Data on crystals that contain barium: selection by mean nearest-neighbour distance

Among 12 crystals that contain barium, a crystal with a mean nearest-neighbour distance of 2.661 Å, within 0.030 Å, is sought. Calculations with PBE in VASP are carried out for one candidate after another.

Known values of the mean atomic mass for the candidates are given in the following table.

| candidate | structure | mean atomic mass (u) |
|---|---|---|
| Ba2SrZr3O9 | P4/mmm | 52.00 |
| BaAu2 | P6/mmm | 177.09 |
| BaYbPCl | R3m | 94.20 |
| BaZnAsF | P4/nmm | 74.16 |
| Ba3ZrNb2O9 | P-3m1 | 55.53 |
| BaHfS3 | cubic perovskite | 82.40 |
| BaAg2Se2 | I4/mmm | 102.20 |
| BaSc2Si2 | P4mm | 56.68 |
| Ba2NaLiSb2 | P-62m | 91.35 |
| BaLi2SnSe4 | P-42c | 73.23 |
| BaRh2 | cubic Laves | 114.38 |
| Ba2SrTi3O9 | P3m1 | 43.32 |

In the earlier results for crystals that contain barium, the mean nearest-neighbour distance was mostly larger for crystals whose mean atomic mass is higher. This trend guided the order in which candidates were examined.

The first candidate is Ba2NaLiSb2, and its mean nearest-neighbour distance comes out as 3.297 Å.

The last value lies above the target. Moving to a lower mean atomic mass, Ba2SrZr3O9 (52.00 u) is calculated, and 2.274 Å is obtained.

A straight line through the last two results puts the target at a mean atomic mass of about 66.89 u. Of the remaining candidates, BaLi2SnSe4 comes closest (73.23 u), and it gives 2.643 Å.

The target of 2.661 Å is matched within the tolerance by this crystal, and the search was closed after three runs.